# Which of the point defects in crystals that contain aluminium has the wanted maximum gap near the Fermi level

Which of these 10 point defects in crystals that contain aluminium comes to a maximum gap near the Fermi level of 3.6 eV, within 0.1 eV? Each is calculated in turn with PBEsol using the unnamed plane-wave code. Previous calculations supply the following values of distance to the site's neighbours:

```
candidate	crystal structure	defect	mean distance to neighbours (Å)
ZnAl2O4	spinel	P-doped, cell of 28 atoms	2.2650
MgAlInSe4	I-4	Si-doped, cell of 56 atoms	2.2947
Al4As3P	Amm2	Hg-doped, cell of 64 atoms	2.5658
AlGa2In3Se3S3	–	Bi-doped, sheet, cell of 36 atoms	2.8815
NbAlO4	C2/m	16.7% Ga	1.9747
AlGa3SbAsP2	Aem2	Hg-doped, cell of 32 atoms	2.5298
Sc2Al2InN5	R3m	Pb-doped, cell of 40 atoms	2.3155
Al4Ga2As3P3	P3m1	Zn-doped, cell of 48 atoms	2.3817
SrAl4O7	C2/c	S-doped, cell of 24 atoms	2.2690
Al2O3	R-3c	Cl-doped, cell of 40 atoms	2.2283
```

The choice of candidate follows a pattern seen earlier for point defects in crystals that contain aluminium. Where the distance to the site's neighbours is larger, the maximum gap near the Fermi level is mostly smaller.

For Zn-doped Al4Ga2As3P3, calculated first, the result is 1.0 eV.

Too low. The next candidate should have a smaller distance to the site's neighbours, so we take NbAlO4 with 16.7% Ga (1.9747 Å). Its result is 3.6 eV.

With a value this close to the target of 3.6 eV, this crystal is the answer, found after two runs.